The question here is what pressure brings the density of Ge2TeS (Cm) to 5.87 g/cm³, within 0.05 g/cm³. Runs with PET-MAD-S 1.6 in UPET are used to find it. Within this data set, results can only be looked up at 0, 2, 4, 6 and 8 GPa.

The search starts at 0 GPa, where the result is 5.09 g/cm³. We know that pressure raises the density. With the value so far too low, the next run is placed at 4 GPa. It gives 5.67 g/cm³.

A straight line through the last two runs reaches the target at about 5.4 GPa. The nearest available setting is 6 GPa, which gives 5.87 g/cm³. The result is within the tolerance, so the search stops here.